To find, among 11 crystals of four elements, the one with a maximum zone-centre phonon frequency without LO shift of 476.50 cm⁻¹, within 20.00 cm⁻¹, I calculated the candidates one by one using PBE+D3(BJ) in VASP.

Each candidate's volume per atom was already available from earlier calculations, and the table below lists them.

```
candidate         volume per atom (Å³)
LiNbSb2O6 (P4mm)                  14.4
Ti2BrN2F (Pmm2)                   14.8
InSbI3Cl3 (P3)                    34.4
SrPbAsBr (Pmm2)                   42.3
Ga4Te2SeS (Pm)                    26.5
ZrTiN2Cl2 (Pmm2)                  18.0
As2IBrO2 (P4mm)                   18.8
In4TeSe2S (Pm)                    30.3
AlGaB2N4 (P-6m2)                  11.4
SiSnSe2S2 (P2/m)                  22.1
AlBiAsP (P3m1)                    26.9
```

In earlier results for crystals of four elements, the ones with a larger volume per atom mostly have a lower maximum zone-centre phonon frequency without LO shift, so I picked candidates with that in mind.

1. The first candidate was In4TeSe2S, with a maximum zone-centre phonon frequency without LO shift of 271.94 cm⁻¹.
2. Being too low, the result pointed to a crystal with a smaller volume per atom. That was SiSnSe2S2, at 22.1 Å³, with a result of 424.26 cm⁻¹.
3. The last two results, joined by a straight line, point to a volume per atom of about 19.3 Å³. Among the remaining crystals As2IBrO2 is closest, with 18.8 Å³, and it gave 466.93 cm⁻¹.

This is therefore the crystal the search was meant to find, reached after three runs.